Here the target is a volume per atom of 24.3 Å³ for Ba2Zr6BCl17 (I4/m), within 0.1 Å³, and the quantity we vary is the pressure. Calculations are done with MACE-MPA-0+D3(BJ) in MACE. Keep in mind that calculations are available only at 0, 0.5, 1 and 1.5 GPa, so the answer has to be one of these settings.

The calculation at 0 GPa comes out at 25.3 Å³. So far the result is too high. Recall that pressure lowers the volume per atom. Following that, we try 1 GPa next and obtain 24.3 Å³. The target is met within the tolerance, and the search is complete.